# Finding the biaxial strain in the (11-20) plane that gives Sc3GaCu2O8 (R-3m) the wanted mean nearest-neighbour distance

To find at which biaxial strain in the (11-20) plane the mean nearest-neighbour distance of Sc3GaCu2O8 (R-3m) comes to 2.0263 Å, within 0.0020 Å, we ran calculations with MACE-MPA-0 in MACE 0.3.16. The available settings are limited to -3, -1.5, 0, +1.5 and +3 %, and no runs are possible between or beyond them.

At 0 %, the first calculation gives 2.0439 Å. With the result too high, the choice of the next setting follows from the fact that stretching a crystal usually moves its atoms apart. Running -3 % gives 2.0185 Å.

The straight line through the last two points crosses the target at about -2.1 %. Running at -1.5 %, the closest available setting, gives 2.0309 Å. The target of 2.0263 Å falls between the results of neighbouring settings -3 % and -1.5 %. Neither of these is within the tolerance, and there is no setting in between, so the search stops here. The closer of the two is -1.5 %, with 2.0309 Å. On a straight line between the two results, 2.0263 Å would be reached at about -2.1 %.